Finding the strain along [0001] under uniaxial stress that gives BN (wurtzite) a desired volume per atom

At which strain along [0001] under uniaxial stress does the volume per atom of BN (wurtzite) come to 5.921 Å³, within a tolerance of 0.020 Å³? To answer this, a series of LDA calculations was run in the unnamed code. Calculations are available only at -3, -1.5, 0, +1.5 and +3 %, so the answer can be given only in terms of these settings.

At -1.5 %, the initial run produces 5.679 Å³. It is established that stretching a crystal usually gives it more volume. As the value found up to this point is too low, the search continued at 0 %, where the calculation gave 5.755 Å³. The last two runs, joined by a straight line, suggest that the target lies at about +3.3 %. The next run therefore uses +3 %, the nearest setting available, and gives 5.910 Å³. This lies within the tolerance of the target, and the search therefore ends here.